**Searching among point defects in crystals that contain aluminium for a given maximum gap near the Fermi level**

Using r2SCAN in VASP, we calculate the maximum gap near the Fermi level of one candidate after another from 15 point defects in crystals that contain aluminium until one comes within 0.20 eV of 1.89 eV. For each candidate, the change in volume per atom is already known from previous calculations. These values are collected below.

| candidate | crystal structure | defect | change in volume (%) |
|---|---|---|---|
| AlIn2As3 | I-4m2 | Si-doped, cell of 30 atoms | 0.07 |
| ScAl2GaO6 | R3 | Zn-doped, cell of 40 atoms | 1.57 |
| Al7Sb6As | R3m | 3.57% Zn | −0.21 |
| AlP | zinc blende | 6.25% Br | 1.18 |
| Al5As3P2 | R3m | Si-doped, cell of 30 atoms | −0.63 |
| Al2SbP | R3m | Si-doped, cell of 28 atoms | −2.17 |
| YSc2Al2N5 | R3m | O-doped, cell of 40 atoms | −0.28 |
| GaAlAs2 | R3m | 12.5% Sn | 2.17 |
| Al7As5P2 | R3m | Be-doped, cell of 42 atoms | −1.13 |
| YAlO3 | Imma | La-doped, cell of 40 atoms | 1.06 |
| Al2AsP | Cm | Sn-doped, cell of 36 atoms | 0.98 |
| YAl3O6 | R3 | 8.33% Ge | 2.40 |
| AlIn2SbP2 | I-4m2 | Ge-doped, cell of 30 atoms | −0.45 |
| Sc2AlIn3N6 | Pm | Si-doped, cell of 24 atoms | −0.18 |
| InAlSb2 | R3m | As-doped, cell of 28 atoms | −1.69 |

Among point defects in crystals that contain aluminium, a larger change in volume per atom has mostly gone together with a larger maximum gap near the Fermi level in earlier results, and this is used to choose among the candidates.

The first candidate is Si-doped AlIn2As3, whose maximum gap near the Fermi level comes out as 0.78 eV. Since the value falls short of the target, the next candidate should have a larger change in volume per atom. This is La-doped YAlO3, at 1.06 %, which yields 4.84 eV. As the result lies above the target, the next choice is Sn-doped Al2AsP, with a smaller change in volume per atom of 0.98 %. It gives 1.76 eV. This crystal is therefore the one we were looking for, and no further candidates need checking.